## Biaxial strain in the (001) plane required for a target density in Li6HS2I (C2)

The question is which biaxial strain in the (001) plane brings the density of Li6HS2I (C2) to 2.18 g/cm³, with a tolerance of 0.01 g/cm³. It is answered with PBEsol calculations in GPAW. Only the following settings can be computed: -3, -1.5, 0, +1.5 and +3 %.

A first run at 0 % yields 2.15 g/cm³. The value so far is too low. Since stretching a crystal usually lowers its density, the next setting is -1.5 %, which gives 2.18 g/cm³. This is within the tolerance, and the search ends here.